The question is which of 10 crystals of space group I4/mmm that contain oxygen has a formation energy of -2.8927 eV/atom, to within 0.0400 eV/atom. We answer it with MACE-MPA-0 calculations in MACE 0.3.16, one candidate at a time.

The following table gives the volume per atom of each candidate as obtained in earlier calculations.

```
candidate      volume per atom (Å³)
CsAgO                        28.195
Sr3Ga2O6                     14.112
Ba4ZnCu2HgO8                 18.488
Ba3Tl2O6                     19.176
Ba2SnO4                      17.017
Sr2CuCl2O2                   18.413
HfTa2O6                      10.586
Ba2SrCaNb4O12                13.815
Y2BiO2                       20.543
HfTi3O8                       9.779
```

Among crystals of space group I4/mmm that contain oxygen, a larger volume per atom mostly goes with a higher formation energy in earlier results. We use this trend to choose the next candidate.

For Ba3Tl2O6, the first candidate, we obtain a formation energy of -1.8698 eV/atom.

Being above the target, this points to a crystal with a smaller volume per atom, and HfTa2O6, at 10.586 Å³, yields -2.9050 eV/atom.

This crystal is the one sought, and the search ends.